## Setting the strain normal to the plane of Be2Si (antifluorite) by varying the biaxial strain in the (001) plane

We search for the biaxial strain in the (001) plane at which the strain normal to the plane of Be2Si (antifluorite) equals 0.493 % within 0.100 %, using r2SCAN in VASP. Runs can only be done at -1, -0.5, +0.5 and +1 %. Nothing in between is available.

Starting at +0.5 %, the calculation returns −0.556 %. We know that a crystal that is stretched in a plane usually gets thinner across it. With the value so far too low, the next setting to try is −1 %. It gives 1.008 %. A straight line through the last two runs reaches the target at about −0.51 %. The nearest available setting is −0.5 %, which gives 0.535 %. This meets the tolerance, which ends the search after three runs.

The following table summarizes every run so far, in chronological order.

```
strain (%),normal strain (%)
0.5,-0.556
-1,1.008
-0.5,0.535
```